Which of the 10 crystals with the Heusler structure has a minimum optical phonon frequency of 204 cm⁻¹, give or take 5 cm⁻¹? I checked one candidate at a time with PBEsol calculations in Quantum ESPRESSO. For each candidate, the bulk modulus is known from previous calculations:

\begin{tabular}{lr}
\hline
candidate & bulk modulus (GPa) \\
\hline
LiAl2Ru & 131 \\
TaInNi2 & 197 \\
TaGaNi2 & 217 \\
LiGa2Pt & 120 \\
Ca2AuP & 61 \\
TaAlNi2 & 210 \\
NbGaFe2 & 237 \\
YAlAg2 & 96 \\
V2RuW & 274 \\
TaAlFe2 & 240 \\
\hline
\end{tabular}

To choose, I relied on what earlier results show for crystals with the Heusler structure: where the bulk modulus is higher, the minimum optical phonon frequency is mostly higher too. TaGaNi2 came first and gave 141 cm⁻¹. That is too low, so the next candidate needed a higher bulk modulus: V2RuW, with 274 GPa. It gave 207 cm⁻¹. That matches the target of 204 cm⁻¹, so the search among the crystals ended here after two runs.